## Screening crystals of space group P4/mmm that contain nitrogen for a chosen density

The task is to find which of 9 crystals of space group P4/mmm that contain nitrogen reaches a density of 9.3 g/cm³ ±0.3 g/cm³. Candidates are run one by one with PBEsol in VASP.

Known mean atomic mass of each candidate:

| candidate | mean atomic mass (u) |
|---|---|
| GaBiN2 | 76.68 |
| Sc2AlBN4 | 22.97 |
| ZrSiN2 | 36.83 |
| Sc5AlN6 | 27.98 |
| MgZnCd4N4 | 59.54 |
| HfNbCN | 74.35 |
| Co2Cu2N | 51.79 |
| CsMg4AsN2 | 41.63 |
| TaNbCN | 74.97 |

Earlier results for crystals of space group P4/mmm that contain nitrogen show that a higher mean atomic mass mostly goes with a higher density, which guides the choice here.

The first candidate is CsMg4AsN2, with a density of 3.5 g/cm³. Too low. A higher mean atomic mass should help, so the next candidate is GaBiN2, with a mean atomic mass of 76.68 u. It gives 9.4 g/cm³. That is the one, so no further candidates need to be checked.